Exercise: the biaxial strain in the (10-10) plane that gives LaYO3 (P3m1) a chosen density

At what biaxial strain in the (10-10) plane is the density of LaYO3 (P3m1) equal to 6.094 g/cm³, within 0.006 g/cm³? We answer with WC runs in SIESTA 5.4.2. Only the settings 0, +0.75, +1.5 and +2.25 % can be used for runs.

Start at 0 %: the result is 6.213 g/cm³. The value is too high. We know that stretching a crystal usually lowers its density, so +0.75 % is the setting to try, and it yields 6.174 g/cm³. The last two runs, joined by a straight line, meet the target at about +2.29 %. At +2.25 %, the nearest setting, the result is 6.093 g/cm³. Close enough to 6.094 g/cm³, within the tolerance. Done.